### Selecting from crystals of space group C2/m that contain oxygen on the basis of minimum direct gap

Which of 11 crystals of space group C2/m that contain oxygen has a minimum direct gap of 0.5 eV, within 0.1 eV? The minimum direct gap is calculated with LDA in VASP 6.6.1 for one candidate at a time.

The table below summarises the formation energy of the candidates, known from earlier calculations.

```
candidate  formation energy (eV/atom)
TiO2                          -3.4525
CdSnO3                        -1.6599
SiGe2SnO8                     -2.3032
Ca2LaTaO6                     -3.4746
Al3InO6                       -2.9602
MgSn2O4                       -2.0547
ScAlO3                        -3.6154
In2Si2O7                      -2.6271
Si3SnO8                       -2.7950
Zn3CdO4                       -1.4904
MgZn3O4                       -1.9987
```

The choice is guided by earlier results for crystals of space group C2/m that contain oxygen: in these, a higher formation energy mostly comes with a smaller minimum direct gap. For SiGe2SnO8, the first candidate, the result is 2.2 eV. Next, because the value is too high, comes Zn3CdO4, whose formation energy of -1.4904 eV/atom is higher. Its result is 0.5 eV. Since this is within the tolerance of the target value, this crystal is the one that was looked for, found after two runs.